This search looks for the biaxial strain in the (11-20) plane that gives AlGa2As2P (P3m1) a minimum direct gap of 1.42 eV, to within 0.02 eV. Each run is an r2SCAN calculation in the unnamed code. Calculations are available only at -1.5, -0.75, 0, +0.75 and +1.5 %.

The search starts at 0 %. This gives 1.55 eV. This is too high. One run does not show which way to go. A second run is made at -0.75 %. It gives 1.58 eV. The last run moved further from the target. The search turns to +0.75 %. This yields 1.42 eV. The value is within the tolerance of the target, so the search stopped.

The following table summarizes the runs. Their order is the order in which they were made.

```json
[
  {"strain (%)": 0, "minimum direct gap (eV)": 1.55},
  {"strain (%)": -0.75, "minimum direct gap (eV)": 1.58},
  {"strain (%)": 0.75, "minimum direct gap (eV)": 1.42}
]
```